We determine the number of layers at which the electron affinity of GaS (P-6m2) reaches 3.932 eV to within 0.004 eV, using r2SCAN+D3(BJ) calculations in GPAW 26.7.0. The calculations employ structures relaxed in advance with PBE+D3(BJ). No settings other than 1, 2, 3 and 4 layers were included in the calculations.

The first calculation, at 1 layer, gives 3.727 eV. Because the first run, performed at the limiting setting, fell short of the target, the search is confined to one side, and 2 layers is evaluated next, yielding 3.848 eV. The last step moved in the right direction but not far enough, so the next run is at 3 layers, further along. It gives 3.922 eV. The direction of the last step was correct but its size too small. Continuing to 4 layers gives 3.932 eV. The target is reproduced within the tolerance, and the search terminates at this point.